Tuning the lattice parameter a of Li2Se (antifluorite) by share of Li replaced by Na

For Li2Se (antifluorite), the share of Li replaced by Na is sought at which the lattice parameter a comes to 6.348 Å, with a tolerance of 0.020 Å. Each run uses PBE+D3 as implemented in CP2K 2026.2. The available runs are restricted to the settings 0, 37.5, 50, 87.5 and 100 %.

At 37.5 %, the first run yields 6.282 Å.

As the value is too low and its dependence on the setting is not yet known, the next run is placed at 87.5 %. It gives 6.699 Å.

From the last two runs, a linear estimate puts the target at approximately 45 %. The next run is therefore at 50 %, the nearest setting available, and gives 6.403 Å.

Neither 37.5 % nor 50 %, which are neighbours among the available settings, gives a result within the tolerance, although the target of 6.348 Å lies between them. The nearest is 50 % with 6.403 Å. Interpolating linearly, the target would be reached at about 44 %.